Out of 10 crystals of space group R-3, which one comes to a formation energy of -0.47 eV/atom, within 0.05 eV/atom? We check the candidates one after another with rVV10 in VASP. The mean atomic mass of every candidate is already known:

<table>
<tr><th>candidate</th><th>mean atomic mass (u)</th></tr>
<tr><td>Na2ReCl6</td><td>49.4</td></tr>
<tr><td>Li2ReCl6</td><td>45.9</td></tr>
<tr><td>ZnGeSe3</td><td>75.0</td></tr>
<tr><td>Au2ReCl6</td><td>88.1</td></tr>
<tr><td>MgPSe3</td><td>58.4</td></tr>
<tr><td>InGeTe3</td><td>114.0</td></tr>
<tr><td>ZnSiSe3</td><td>66.1</td></tr>
<tr><td>SiBiTe3</td><td>124.0</td></tr>
<tr><td>CrSiTe3</td><td>92.6</td></tr>
<tr><td>MgAsSe3</td><td>67.2</td></tr>
</table>

For crystals of space group R-3, earlier results show that mean atomic mass and formation energy tend to rise together: a higher mean atomic mass mostly means a higher formation energy. We use this to pick the next candidate.

1. InGeTe3 goes first, and its formation energy comes out at -0.16 eV/atom.
2. The result is above the target, so we turn to a crystal with a lower mean atomic mass, namely CrSiTe3 (92.6 u), which gives -0.12 eV/atom.
3. So CrSiTe3 went the wrong way. The rule of thumb does not always hold, and the mean atomic mass is only part of the picture. As the value is above the target, MgAsSe3 is chosen next for its lower mean atomic mass of 67.2 u, and it gives -0.47 eV/atom.

With this result, the search is over: this is the crystal we wanted, found after three runs.